### Mean nearest-neighbour distance of Nb2WMo2 (I4/mmm) as a function of strain along [100] under uniaxial stress

At which strain along [100] under uniaxial stress does the mean nearest-neighbour distance of Nb2WMo2 (I4/mmm) reach 2.764 Å, to within 0.001 Å? Calculations with PBE in SIESTA 5.4.2 answer this. The choice is restricted to -4.5, -3, -1.5 and 0 %.

The first run, at 0 %, gives 2.774 Å. The value so far is too high. Since stretching a crystal usually moves its atoms apart, the next setting is −3 %, on the side this points to. It gives 2.762 Å. The target lies between the results at −3 % and 0 %, so the next run is at −1.5 %. It gives 2.768 Å. Closest result: −3 %, at 2.762 Å. It is still outside the tolerance. The target of 2.764 Å falls between the results for the neighbouring settings −3 % and −1.5 %, and a straight line between them reaches it at about −2.5 %. No setting fits.